This search covers 11 crystals of space group Pnma and targets a formation energy of -1.112 eV/atom within 0.100 eV/atom. The formation energy is calculated for each candidate in turn, with LDA in SIESTA 5.4.2.

The candidates and their known mean atomic mass are as follows.

```
candidate	mean atomic mass (u)
SrZrO3	45
CdTiO3	42
HfSi	103
TaFeP	89
K2SnO3	41
PdSi	67
MoP	63
ZnAgF3	46
SrCaO2	40
ZrSi	60
Li3PO4	14
```

Among crystals of space group Pnma, a higher mean atomic mass has mostly gone with a higher formation energy in earlier results. We use this to pick candidates.

We start with ZnAgF3, which gives -1.968 eV/atom. The result is below the target. Next is PdSi, with a higher mean atomic mass of 67 u, giving -0.600 eV/atom. A linear estimate from the last two points suggests a mean atomic mass near 59 u. Of those left, ZrSi, at 60 u, comes closest and yields -1.044 eV/atom. That matches the target of -1.112 eV/atom, so this is the crystal sought.